Which of 11 crystals of space group P3m1 has a volume per atom of 13.763 Å³, within 0.800 Å³? To answer this, we calculate the volume per atom of one candidate after another with PBEsol in VASP.

Each candidate's mean atomic mass is known already, and the table below lists it.

```
candidate    mean atomic mass (u)
Hf2WSiC4                     77.1
MgCd2O3                      49.5
Ti2MoCN2                     38.6
Al2Co5Cu                     51.5
Mg3HgTe2SeS                  80.0
VCr7N8                       32.9
Cd2Sn2TeS3                   85.8
MnBiSeS                      93.7
Nb6WC2O5                     60.4
TaWMo3N5                     72.3
TaGaGeC                      83.8
```

Among crystals of space group P3m1, a higher mean atomic mass has mostly gone together with a larger volume per atom in earlier results. We use this tendency to choose among the candidates.

1. We begin with Al2Co5Cu, for which the calculation gives 11.296 Å³.
2. As the result is too low, we proceed to Nb6WC2O5, whose mean atomic mass of 60.4 u is higher. The calculation gives 11.746 Å³.
3. The result falls short of the target. We therefore turn to TaWMo3N5, whose mean atomic mass is higher at 72.3 u, and obtain 10.116 Å³.
4. Contrary to the guide, the value for TaWMo3N5 departs from the target. The mean atomic mass does not account for everything, and the search is continued. As the result is too low, we proceed to Mg3HgTe2SeS, whose mean atomic mass of 80.0 u is higher. The calculation gives 28.997 Å³.
5. Assuming a straight-line relation between the last two results, we arrive at a mean atomic mass of about 73.8 u. Taking Hf2WSiC4, at 77.1 u the nearest remaining, we find 13.523 Å³.

This crystal is therefore the one sought, and the search ends here.